The task: find the thickness of a film with (001) faces that gives AuPd2 (Cmcm) a mean nearest-neighbour distance of 2.7008 Å, within 0.0020 Å. We use EAM in LAMMPS. Only the settings 4, 5.9, 7.9 and 9.9 Å are available for a run, and the search stays within them.

The first run, at 7.9 Å, gives 2.7310 Å. We need a second point, because the value is too high and one run does not show the way. At 4 Å we get 2.6997 Å. This lies within the tolerance, so the search stops after two runs.